This part of the data set looks for a crystal among 10 crystals of four elements whose formation energy is -2.123 eV/atom, to within 0.100 eV/atom. Candidates are calculated one after the other with LDA in SIESTA.

The following table lists the candidates together with their mean atomic masses, which were available beforehand.

| candidate | mean atomic mass (u) |
|---|---|
| ZrHf2NbO8 (C222) | 55.76 |
| Li2TaNbO6 (R-3) | 38.37 |
| Y3Sc3GaN7 (R3m) | 40.67 |
| CaMn2AsP (P3m1) | 51.17 |
| LiFePO4 (Pnma) | 22.54 |
| Mg2Cd2TeS3 (Pmmm) | 62.15 |
| HfSnSe2S2 (Pm) | 86.54 |
| AlIn2Sb2N (I-4m2) | 85.69 |
| MgGe2SnO4 (I4mm) | 44.03 |
| RbMgHBr2 (Pmmm) | 54.12 |

Since earlier results for crystals of four elements show that those with a higher mean atomic mass mostly also have a higher formation energy, the mean atomic mass served as a guide in choosing the next candidate.

The search starts with MgGe2SnO4, whose formation energy comes out at -1.719 eV/atom. That result is too high, so the next candidate is a crystal with a lower mean atomic mass: Li2TaNbO6, whose mean atomic mass is 38.37 u. It gives -3.140 eV/atom. From a straight line through the previous two points, the target should correspond to a mean atomic mass of about 42.42 u. The candidate nearest to this is Y3Sc3GaN7, with 40.67 u, which gives -2.118 eV/atom. This crystal is the one that was looked for, and the search stopped here.